This brief searches 13 crystals of space group Pm that contain selenium for one whose formation energy is -0.69 eV/atom, to within 0.03 eV/atom. Each candidate is calculated in turn with r2SCAN+D3(BJ), using VASP.

For each candidate, the mean nearest-neighbour distance is already available from earlier calculations.

| candidate | mean nearest-neighbour distance (Å) |
|---|---|
| NbRhTe2Se2 | 2.5781 |
| TaNbW2Se4S4 | 2.4603 |
| Ta2W2TeSe7 | 2.5617 |
| NbW3Se3S5 | 2.4531 |
| Al8Se7S | 2.4157 |
| HfTiTe2Se2 | 2.6534 |
| WMo3Te7Se | 2.7106 |
| VSnSe2S2 | 2.4617 |
| TaPtTe2Se2 | 2.5843 |
| Ta2W2Se7S | 2.5269 |
| Nb2W2Te3Se5 | 2.6095 |
| ZrPtSe2S2 | 2.4760 |
| Sb8TeSe5S6 | 2.5859 |

For crystals of space group Pm that contain selenium, earlier results suggest that the mean nearest-neighbour distance and the formation energy tend to rise together. Candidates with a larger mean nearest-neighbour distance are therefore expected to have a higher formation energy. We start with Sb8TeSe5S6, which gives -0.31 eV/atom. To bring the value down, the search moves to a smaller mean nearest-neighbour distance. With 2.4603 Å, TaNbW2Se4S4 is chosen, and it gives -0.94 eV/atom. A linear estimate from the last two results places the target near a mean nearest-neighbour distance of 2.5101 Å. The closest remaining candidate is Ta2W2Se7S (2.5269 Å), which yields -0.79 eV/atom. Next comes NbRhTe2Se2, whose mean nearest-neighbour distance of 2.5781 Å is closest to the linear estimate of 2.5713 Å. Its result is -0.62 eV/atom. A linear estimate based on the last two results points to a mean nearest-neighbour distance of about 2.5570 Å, and Ta2W2TeSe7, the nearest remaining candidate at 2.5617 Å, yields -0.69 eV/atom. This crystal is the one that was looked for, and the search ends here.